This experiment searches 14 crystals of space group P3m1 that contain phosphorus for a minimum optical phonon frequency of 53 cm⁻¹, allowing 2 cm⁻¹ either way. Each candidate is calculated separately with r2SCAN, using the unnamed plane-wave code.

For each candidate, the table lists the mean nearest-neighbour distance obtained in earlier calculations.

| candidate | mean nearest-neighbour distance (Å) |
|---|---|
| Al6Sb2AsP3 | 2.4358 |
| Ga6SbP5 | 2.3845 |
| GaIn5SbP5 | 2.5369 |
| In3SbAsP | 2.6336 |
| Ga3P2N | 2.1562 |
| Al5GaAs3P3 | 2.3962 |
| Al2In4PN5 | 2.0634 |
| B3SbAsP | 2.0404 |
| AlIn2P3 | 2.4566 |
| Al2Ga4As3P3 | 2.3940 |
| Al3SbAsP | 2.4511 |
| Ga3SbAsP | 2.4393 |
| Al2Ga4Sb3P3 | 2.4603 |
| In4SbAs2P | 2.6419 |

For crystals of space group P3m1 that contain phosphorus, earlier results suggest that the mean nearest-neighbour distance and the minimum optical phonon frequency mostly move in opposite directions. Candidates with a larger mean nearest-neighbour distance are therefore expected to have a lower minimum optical phonon frequency.

The first run is for Al3SbAsP and gives 60 cm⁻¹. The result lies above the target, which points to a larger mean nearest-neighbour distance. The next candidate is GaIn5SbP5, with 2.5369 Å, and it gives 27 cm⁻¹. Joining the last two results by a straight line gives a mean nearest-neighbour distance of roughly 2.4693 Å for the target. The nearest candidate left is Al2Ga4Sb3P3 (2.4603 Å), and it gives 36 cm⁻¹. The value is too low, so the search turns to a smaller mean nearest-neighbour distance: AlIn2P3, at 2.4566 Å, gives 52 cm⁻¹. The deviation is within the tolerance. The crystal sought has therefore been found after four runs.